I want to find the share of Cd replaced by Mg at which ZnCdO2 (P3m1) has a density of 4.85 g/cm³, to within 0.10 g/cm³. The runs use MACE-MPA-0 in MACE 0.3.16. Runs are possible only at the following settings: 0, 25, 50, 75 and 100 %.

At 100 % the result is 4.12 g/cm³. The starting point was the extreme setting, and the value it produced was too low. Because no setting lies further out, the remaining candidates are all on one side. Running 50 % gives 5.14 g/cm³. A linear estimate from the last two points puts the target near 64 %. I run at 75 %, the closest setting, and get 4.66 g/cm³. The search ends without a match. The target of 4.85 g/cm³ lies between the results of 50 % and 75 %, which are neighbours among the available settings, yet both fall outside the tolerance. 75 % comes closest, at 4.66 g/cm³. Interpolating linearly between the two gives about 65 % for the target.

The runs described so far are listed below in the order in which they were done.

| share replaced (%) | density (g/cm³) |
|---|---|
| 100 | 4.12 |
| 50 | 5.14 |
| 75 | 4.66 |